At which pressure does CrSb (NiAs type) reach a maximum atomic spin moment of 2.39 μB, within 0.02 μB? This is determined by calculations with LDA in FLEUR. The calculations use structures previously relaxed with PBEsol. The permitted settings are 0, 5, 10 and 15 GPa. No other values can be requested.

A first calculation at 5 GPa gives 2.23 μB.

Since the result falls short of the target and one run cannot show the trend, 15 GPa is tried next. Result: 2.01 μB.

A straight line through the last two runs reaches the target at about −2.3 GPa. The nearest available setting is 0 GPa, which gives 2.38 μB.

This value meets the target within the tolerance, and the search is finished after three runs.